At what pressure does BaMgC2O6 (R-3c) reach a density of 4.07 g/cm³, within 0.03 g/cm³? I addressed this with a series of PBE calculations in VASP 6.6.1. Calculations can be carried out only at the following settings: 0, 4, 8, 12 and 16 GPa.

I began at 0 GPa and obtained 3.69 g/cm³. Given that pressure raises the density, and that the value so far was too low, the appropriate next setting was 4 GPa. At this setting I found 3.90 g/cm³. The last two runs, joined by a straight line, point to about 7.2 GPa. At 8 GPa, the closest available setting, I obtained 4.09 g/cm³. The result agrees with the target within the tolerance, and the search was complete after three runs.

For reference, I give every run in the following table, in the order in which it was performed.

```
pressure (GPa)	density (g/cm³)
0	3.69
4	3.90
8	4.09
```